LiTaO3 (C2/c): the biaxial strain in the (100) plane at which a target density is reached

The density of LiTaO3 (C2/c) is to be brought to 6.40 g/cm³, within 0.01 g/cm³, by choice of the biaxial strain in the (100) plane. Runs at several settings are calculated with PBE in VASP 6.6.1. Only the settings -3, -2, -1 and 0 % can be used for the runs.

The search is started at 0 %, where 6.32 g/cm³ results. It is known that stretching a crystal usually lowers its density. With the current value too low, the search was therefore moved to -1 %, which gave 6.40 g/cm³. With this, the target of 6.40 g/cm³ is met within the tolerance, and the search is ended.